Using HSEsol in VASP, we calculated the minimum direct gap of one candidate at a time, looking among 11 crystals that contain magnesium for a value of 4.22 eV within 0.20 eV. The calculations started from structures that had been relaxed with r2SCAN.

For every candidate, the mean atomic mass had been known beforehand. The table below gave it.

| candidate | structure | mean atomic mass (u) |
|---|---|---|
| MgSn2TeO6 | Fm-3m | 48.5 |
| MgHgO2 | Pmmn | 64.2 |
| Mg5Se2S3 | R3m | 37.6 |
| CaMgO2 | Pmmn | 24.1 |
| MgCdS2 | R3m | 50.2 |
| MgGeSnS3 | P3m1 | 52.0 |
| MgO | rock salt | 20.2 |
| MgZn2SeS2 | P3m1 | 49.7 |
| Mg3Hf2O7 | Cmc2_1 | 45.2 |
| MgCd2S3 | Cmc2_1 | 57.6 |
| MgZn2CdO4 | Amm2 | 41.4 |

Earlier data on crystals that contain magnesium showed a higher mean atomic mass mostly paired with a smaller minimum direct gap. The next candidate was chosen with this in mind.

The first candidate was MgO, whose minimum direct gap came out as 6.53 eV. The last value exceeded the target, so Mg5Se2S3, with its higher mean atomic mass of 37.6 u, was calculated next, giving 3.63 eV. Since the value was below the target, the search moved to a lower mean atomic mass with CaMgO2, at 24.1 u, which gave 5.80 eV. The search was closed after three runs. Based on what had been computed and on the rule that steered the choice of candidates, a mean atomic mass between 24.1 u and 37.6 u was expected for the wanted crystal. No untried candidate fell between those bounds. The result nearest to the goal was 3.63 eV, obtained for Mg5Se2S3.